Target longitudinal speed of sound of ScAs (rock salt): determination of the required share of As replaced by P

For ScAs (rock salt), the share of As replaced by P giving a longitudinal speed of sound of 5.77 km/s within 0.06 km/s is located with PET-OMAD-S calculations in UPET 0.3.1. The settings available for runs are limited to 0, 25, 50, 75 and 100 %.

At 100 %, a value of 7.16 km/s is obtained. A result above the target was obtained at the very first setting, which lay at one end of the range. Only one direction was therefore left open, and 75 % was run next, giving 6.40 km/s. Linear estimation from the last two runs gives about 54 %. The run is made at 50 %, the closest available, with the result 6.18 km/s. From a straight line through the last two results, the target is expected at about 3 %. The run at 0 %, the nearest possible, gives 5.60 km/s. The linear estimate based on the last two runs is 15 %. Taking the nearest available setting, 25 %, yields 5.91 km/s. No setting meets the target. The target of 5.77 km/s lies between the results for the neighbouring settings 0 % and 25 %, but neither result is within the tolerance. The closest is 25 %, with 5.91 km/s. A straight-line interpolation between the two reaches the target at about 14 %.